Here we search among 14 crystals of space group R3m for a crystal with a minimum optical phonon frequency of 48.28 cm⁻¹, give or take 3.00 cm⁻¹. Each candidate is calculated separately with PET-OMAD-S in UPET 0.3.1.

Before calculating anything, we collect the known mean atomic mass of every candidate in a table.

```
candidate     mean atomic mass (u)
CuGePS                       49.80
Zn3CdHgS5                    66.94
Al3InSb4                     85.35
Ga4In3N7                     51.53
Ge11Sn3                      82.50
Y2Sc2GaN5                    40.75
GePb4TeSe4                  134.49
Al2GaInBAs5                  62.39
Nb3CN                        60.95
Sc3AlInN5                    34.67
Zn2Hg3Te3Se2                127.33
Ga7As3N4                     54.92
Zr2HfNb2N5                   61.68
MgTe                         75.95
```

A helpful pattern comes from earlier results for crystals of space group R3m: when the mean atomic mass is higher, the minimum optical phonon frequency is mostly lower. We use this to decide where to look.

A first calculation for Zn3CdHgS5 gives 27.19 cm⁻¹.

Since the result is too low, the next candidate should have a lower mean atomic mass. Y2Sc2GaN5, at 40.75 u, gives 78.93 cm⁻¹.

Estimate by straight line: mean atomic mass ≈ 56.26 u. Next Ga7As3N4 (54.92 u): 39.29 cm⁻¹.

A linear estimate from the last two results gives a mean atomic mass of about 51.71 u. The closest remaining candidate is Ga4In3N7, at 51.53 u. The result is 44.19 cm⁻¹.

The result is too low. Following our rule, we turn to CuGePS, which has a lower mean atomic mass of 49.80 u, and obtain 65.74 cm⁻¹.

At this point the search has come to an end without a match. Judging from the results so far and the rule that guided the search, the crystal we are looking for should have a mean atomic mass between 49.80 u and 51.53 u. However, none of the candidates we have not yet tried falls in that range, so there is nothing left to test. The closest result we obtained was that of Ga4In3N7, at 44.19 cm⁻¹, after five runs in total.